Screening crystals with the rock-salt structure that contain sulfur by maximum zone-centre phonon frequency without LO shift

Among 9 crystals with the rock-salt structure that contain sulfur, one with a maximum zone-centre phonon frequency without LO shift of 257.9 cm⁻¹ to within 6.0 cm⁻¹ is sought. Each candidate in turn is calculated with MACE-MPA-0 in MACE 0.3.16. The table below lists the bulk modulus of each candidate, taken from calculations made earlier.

<table>
<tr><th>candidate</th><th>bulk modulus (GPa)</th></tr>
<tr><td>ZrS</td><td>136.59</td></tr>
<tr><td>ThS</td><td>114.30</td></tr>
<tr><td>CdS</td><td>71.15</td></tr>
<tr><td>LuS</td><td>104.49</td></tr>
<tr><td>LaS</td><td>81.30</td></tr>
<tr><td>BaS</td><td>44.20</td></tr>
<tr><td>YS</td><td>89.80</td></tr>
<tr><td>ScS</td><td>105.25</td></tr>
<tr><td>PbS</td><td>49.98</td></tr>
</table>

The choice of candidates rests on earlier results for crystals with the rock-salt structure that contain sulfur: in these, a higher bulk modulus usually comes with a higher maximum zone-centre phonon frequency without LO shift.

YS is taken first, with a result of 240.0 cm⁻¹. Too low a result calls for a higher bulk modulus. The choice falls on ScS, whose bulk modulus is 105.25 GPa, and it gives 283.2 cm⁻¹. The last two results, joined by a straight line, point to a bulk modulus of about 96.20 GPa. The next candidate is LuS, whose bulk modulus of 104.49 GPa comes closest, and it gives 259.1 cm⁻¹. The result agrees with 257.9 cm⁻¹ within the tolerance, which identifies this crystal as the one sought.